## Tuning the band gap of BaAg2S2 (P-3m1) by biaxial strain in the (10-10) plane

I sought the biaxial strain in the (10-10) plane at which the band gap of BaAg2S2 (P-3m1) comes to 0.717 eV with a tolerance of 0.008 eV, running PBEsol calculations in VASP 6.6.1 at several settings. Calculations are available only at the following settings: -3, -1.5, 0, +1.5 and +3 %.

At 0 %, the starting point, the result is 0.792 eV. The result exceeds the target. To learn which way to proceed, I ran a second calculation at -1.5 %, with the result 0.801 eV. Since the last change took the value further from the target, I went to the opposite side, to +1.5 %, where the result is 0.715 eV. With this result inside the tolerance, no further runs are needed. The search took three runs.